At which strain along [001] under uniaxial stress does the Fermi velocity of TiNiSi2 (P4/mmm) reach 4.16 ×10⁵ m/s, within 0.01 ×10⁵ m/s? Calculations with PBE in CP2K answer this. Results can be obtained at 0, +0.8, +1.6 and +2.4 % only.

The first run is at 0 % and gives 4.20 ×10⁵ m/s. The first run used a setting at one end of the range. Its value was too high. Only settings on one side remain. The next run uses +1.6 %. It gives 4.09 ×10⁵ m/s. By a straight line through the last two results, the target lies at about +0.58 %. The nearest setting available is +0.8 %. There the result is 4.16 ×10⁵ m/s. The result is close enough to the target. No further runs are needed.